Among 12 films that contain nitrogen, the search looks for one with an ionisation energy of 3.28 eV (within 0.08 eV). Each candidate is calculated separately with PBEsol in VASP.

Previous calculations provide the mean nearest-neighbour distance of each candidate. They are summarised in the table below.

\begin{tabular}{lrrr}
\hline
candidate & crystal structure & film & mean nearest-neighbour distance (Å) \\
\hline
Ga2AsN(100) & Pmn2\_1 & 7.1 Å & 2.035 \\
Y2ScInN4(11-20) & R-3m & 6.7 Å & 2.151 \\
Al2AsN(010) & Cm & 8.9 Å & 2.003 \\
ZnSiN2(11-20) & R-3m & 8.5 Å & 1.844 \\
ScN(110) & rock salt & 12.7 Å & 2.136 \\
Sc3AlInN5(110) & I4mm & 4.5 Å & 2.084 \\
Mg2SiSnN4(100) & I-4 & 4.7 Å & 1.898 \\
AlGaInN3(11-20) & P3m1 & 8.1 Å & 1.911 \\
AlBN2(11-20) & P3m1 & 7.1 Å & 1.592 \\
Ti2SnBrN3(110) & P4/mmm & 4.3 Å & 2.093 \\
AlN(110) & rock salt & 10.0 Å & 1.965 \\
YSc2N3(010) & Immm & 4.6 Å & 2.154 \\
\hline
\end{tabular}

Within films that contain nitrogen, previous results show an opposite trend between the two properties: as the mean nearest-neighbour distance increases, the ionisation energy mostly decreases. The next candidate is chosen with this in mind.

The search starts with AlN(110), whose ionisation energy turns out to be 4.57 eV. The last result is too high, so a crystal with a larger mean nearest-neighbour distance is next: YSc2N3(010), whose mean nearest-neighbour distance is 2.154 Å. It gives 3.12 eV. A linear estimate from the last two results places the target near a mean nearest-neighbour distance of 2.133 Å. The closest remaining candidate is ScN(110), at 2.136 Å. It gives 3.30 eV. With this result the search is complete. It took three runs in total.